I need the biaxial strain in its plane at which Sc2Ge2Se5 (single layer) has an ionisation energy of 5.76 eV, with a tolerance of 0.01 eV. To find it I ran LDA calculations in Quantum ESPRESSO at several settings. For this check, calculations are possible at -1, 0, +1 and +2 % only, and I cannot add intermediate settings.

Starting point: +1 %, with a result of 5.96 eV.

This is above the target, but one run alone does not show the trend. The second run, at 0 %, gives 5.87 eV.

A straight line through the last two runs reaches the target at about −1.2 %. The nearest available setting is −1 %, which gives 5.76 eV.

That meets the target within tolerance. I ended the search after three runs.

The table below lists every run described above, in the order I made them.

| strain (%) | ionisation energy (eV) |
|---|---|
| 1 | 5.96 |
| 0 | 5.87 |
| −1 | 5.76 |